### Finding the biaxial strain in the (001) plane that gives PaYO4 (I4_1/amd) a target effective electron mass

The target here is an effective electron mass of 2.44 mₑ for PaYO4 (I4_1/amd), accepted within 0.02 mₑ. Runs at different values of the biaxial strain in the (001) plane are calculated with PBEsol in the unnamed plane-wave code until one meets it. No run can be made at settings other than 0, +1.5, +3 and +4.5 %.

The search starts at 0 %, where the result is 2.06 mₑ. Because the first run was made at an extreme setting and came out too low, every remaining choice lies on one side of it. The workflow therefore moves to +3 %, and this run returns 2.31 mₑ. The last two results define a straight line that reaches the target at about +4.6 %. Since the closest setting available is +4.5 %, the next run uses it and gives 2.44 mₑ. That is close enough to the target of 2.44 mₑ, and the search stops after three runs.